The question addressed here is at which share of As replaced by P the lattice parameter b of Al5Sb2As3 (C2) comes to 5.7702 Å, allowing a deviation of 0.0060 Å. Calculations with MACE-MPA-0, run in MACE, are used to answer it. Runs can be carried out at 0, 33.3, 66.7 and 100 % and at no other settings.

The first run, at 0 %, gives 5.8992 Å. The search began at one end of the settings, where the result turned out too high. Only one direction was left open after that, and the following run, at 66.7 %, gave 5.8071 Å. A linear estimate from the last two runs places the target near 93 %, so the next run is made at the nearest available setting, 100 %. It yields 5.7698 Å. This is within the tolerance of the target, so the search ended here after three runs.

All of the runs discussed so far are collected in the following table, in the order in which they were made.

<table>
<tr><th>share replaced (%)</th><th>b (Å)</th></tr>
<tr><td>0</td><td>5.8992</td></tr>
<tr><td>66.7</td><td>5.8071</td></tr>
<tr><td>100</td><td>5.7698</td></tr>
</table>